At which volume per atom does the pressure of SnSe (rock salt) equal 0.2 GPa, within 0.2 GPa? The question is answered by BLYP+D3(BJ) calculations in VASP. No settings other than 26.726, 27.041, 27.816 and 28.907 Å³ are accessible to calculation.

The initial run is made at 28.907 Å³ and gives -2.2 GPa. At this stage the result was too low. It is known that a smaller volume means a higher pressure. Accordingly, the search moved to 27.816 Å³, where the calculated value was -1.0 GPa. Drawing a straight line through the two latest results gives about 26.72 Å³ for the target. The run is made at 26.726 Å³, the nearest available setting, and yields 1.1 GPa. The straight line through the two most recent points crosses the target at about 27.19 Å³. A run at 27.041 Å³, the nearest available setting, gives 0.1 GPa. The target of 0.2 GPa is reached at 27.041 Å³, with a value of 0.1 GPa. This completes the search after four runs.